I search for the strain along [100] under uniaxial stress that brings the density of AlIn3As4 (Cm) to 5.311 g/cm³ ± 0.005 g/cm³, calculating with PET-MAD-S 1.6+D3(BJ) in UPET. Available settings: -2, -1, 0, +1 and +2 %. Calculations at other settings are not possible.

My first run is at +2 %. It gives 5.202 g/cm³. My current result is too low, and stretching a crystal usually lowers its density. I therefore chose +1 % and obtained 5.229 g/cm³.

Fitting a straight line to the last two runs, I expect the target near -2.0 %. The run at -2 %, the nearest option, gives 5.308 g/cm³. This meets the target within the tolerance, which ends the search after three runs.